To find the strain along [110] under uniaxial stress at which Zr3Hf2CN4 (I4mm) has a density of 9.623 g/cm³ (within 0.009 g/cm³), I ran PET-OMat-S calculations in UPET. Calculations can only be done at -1, 0, +1 and +2 %.

The first run is at 0 % and gives 9.562 g/cm³.
So far the value is too low. The next setting follows from the fact that stretching a crystal usually lowers its density, which points to -1 %. Its result is 9.623 g/cm³.
That is within the tolerance, so the search stops here.